Target: a volume per atom of 11.812 Å³ for ZnO (zinc blende), within 0.004 Å³. The share of Zn replaced by Mg is varied. Runs use PET-MAD-S 1.6 in UPET 0.3.1. Runs are available only at 0, 25, 50, 75 and 100 %.

First run: 0 %, giving 11.789 Å³. Since the first value was too low and came from an end setting, the search can only move one way. It moves to 25 %, which gives 11.804 Å³. A straight line through the last two runs reaches the target at about 38 %. The nearest setting available is 50 %. It gives 11.814 Å³. This meets the target of 11.812 Å³. No further runs.

All runs are listed below in the order in which they were made.

```
share replaced (%)	volume per atom (Å³)
0	11.789
25	11.804
50	11.814
```